The aim is to find the pressure at which the volume per atom of CsRbSn2Cl6 (P4/mmm) reaches 30.536 Å³, within 0.200 Å³. Calculations with SevenNet-0+D3(BJ) in SevenNet answer this. Calculations could be carried out at 0, 1, 2, 3 and 4 GPa and at no other settings.

We begin at 0 GPa. The result is 33.998 Å³. The value obtained so far is too high. Since pressure lowers the volume per atom, the search moves to 2 GPa. This run gives 31.553 Å³. Fitting a straight line to the last two runs points to about 2.8 GPa. We take 3 GPa as the nearest option. The result is 30.513 Å³. This value meets the target of 30.536 Å³ within the tolerance. The search is complete.